So here's the problem: for WMoSe4 (single layer), what strain along the line at right angles to a shortest lattice vector under uniaxial stress gives a mean nearest-neighbour distance of 2.544 Å, to within 0.001 Å? We'll work it out with GFN1-xTB calculations in tblite. The set of possible runs is limited to 0, +1.2, +2.4 and +3.6 %.

Our first setting is 0 %, and it gives 2.533 Å.

The current value is too low. It is known that stretching a crystal usually moves its atoms apart. Following that, the next setting is +2.4 %, with a result of 2.540 Å.

A straight line through the last two results hits the target at roughly +3.8 %. The nearest setting to that is +3.6 %, which gives 2.544 Å.

That is within the tolerance, so the search ends here, after three runs.